# Finding the strain along [110] under uniaxial stress that gives ZrO2 (P4_2/nmc) the band gap I want

The question is at which strain along [110] under uniaxial stress the band gap of ZrO2 (P4_2/nmc) reaches 3.682 eV, within 0.010 eV, and PBEsol calculations in VASP are used to find it. Runs are only possible at 0, +1, +2 and +3 %, so the answer has to come from one of those settings.

A first calculation at +2 % comes out at 3.789 eV. The value is above the target. With only one run there is no way to know which direction helps, so a second calculation at 0 % follows and yields 3.978 eV. A linear estimate from the last two results points to roughly +3.1 %. Running at +3 %, the nearest setting to that, gives 3.685 eV. That is within the tolerance of the target, so the search stops here.